**Finding the pressure that gives Li5BrCl4 (I4/mmm) a chosen change in volume per atom**

The aim here is to find the pressure at which the change in volume per atom of Li5BrCl4 (I4/mmm) reaches −22.8 %, to within 0.7 %. This was done with calculations using r2SCAN+rVV10 in the unnamed plane-wave code. The calculations were limited to the settings 4, 8, 12 and 16 GPa. Any answer therefore refers to one of these values rather than to a point in between.

A first run was made at 8 GPa, and the result is −14.9 %. The value is above the target, but with only one result the direction is unclear, so I tried 16 GPa next, which gives −23.0 %. This is within the tolerance, so the search ended here.